The Debye temperature of Ag (fcc) as we varied the pressure

The question was at which pressure the Debye temperature of Ag (fcc) would reach 262.1 K, within 2.0 K, and we answered it with PBEsol calculations in VASP 6.6.1. Only the settings 0, 3, 6 and 9 GPa are admissible for the calculations.

Our first try was at 0 GPa, which came out at 239.0 K. That first run, at the outermost setting, gave a value that was too low. Nothing lay past it, so we went the other way to 6 GPa, and the result was 262.4 K. This result was close enough to the target of 262.1 K, and the search ended after two runs. Interpolating between the runs, we found that exactly 262.1 K would have been reached at about 5.92 GPa.